We look for a crystal among 12 crystals of space group Fm-3m whose volume per atom is 34.78 Å³, to within 1.00 Å³. Each candidate is calculated in turn with r2SCAN, using VASP 6.6.1. Each candidate's mean atomic mass, which is known beforehand, is given below.

```
candidate  mean atomic mass (u)
Ca6SiGeN2                  36.9
Rb2NbVO6                   41.1
K2CuSbBr6                  74.3
Na2NbBiO6                  44.4
LaLuAl2O6                  46.4
Nb6AlSnC2                  72.7
Cs2CoF6                    48.7
Ca2ZrPbO6                  47.5
HfTiBr6                    88.2
Ba2NbInO6                  57.8
AgW3                      164.8
Cs2AgBiI6                 134.4
```

Since earlier results for crystals of space group Fm-3m show that a higher mean atomic mass mostly goes with a larger volume per atom, the mean atomic mass serves as a guide in this search. A first calculation, for Ba2NbInO6, yields 14.35 Å³. Since the value is too low, the next candidate is Cs2AgBiI6, with a higher mean atomic mass of 134.4 u. Its result is 44.76 Å³. Since the value is too high, the next candidate is HfTiBr6, with a lower mean atomic mass of 88.2 u. Its result is 36.10 Å³. From a linear estimate through the last two results, the target lies near a mean atomic mass of 81.2 u. The closest remaining candidate is K2CuSbBr6, at 74.3 u, which gives 31.63 Å³. The search was stopped after four runs. Its rule, together with the values obtained, points to a mean atomic mass somewhere between 74.3 u and 88.2 u, and no untried candidate lies there. The closest result was the one for HfTiBr6, which gave 36.10 Å³.